The search covers 11 crystals that contain gallium and looks for an effective hole mass of 1.42 mₑ ± 0.04 mₑ. Each candidate gets its own HISS calculation in the unnamed code.

The minimum direct gap of each candidate is known from earlier calculations and appears below.

| candidate | minimum direct gap (eV) |
|---|---|
| Al2Ga4P3N3 (P3m1) | 0.56 |
| Al2Ga4Sb3P3 (P3m1) | 0.53 |
| MgGaInSe4 (R3m) | 0.83 |
| Al2GaIn2P5 (R3m) | 2.43 |
| Al2GaIn2N5 (R3m) | 2.74 |
| ScGaO3 (R-3c) | 6.65 |
| Al2GaIn2Sb5 (R3m) | 0.92 |
| Al2Ga4As3P3 (P3m1) | 2.23 |
| Li3AlGa2O6 (P-31m) | 8.08 |
| Al2GaIn2As5 (R3m) | 1.42 |
| LuGaO3 (R-3c) | 6.91 |

Earlier results on crystals that contain gallium guide the selection. Where the minimum direct gap is larger, the effective hole mass is mostly larger as well.

We start with Al2GaIn2P5. Its effective hole mass comes out as 0.30 mₑ. The value is too low. Next comes LuGaO3, with a larger minimum direct gap of 6.91 eV, and it gives 1.40 mₑ. This crystal meets the target of 1.42 mₑ. The search ends after two runs.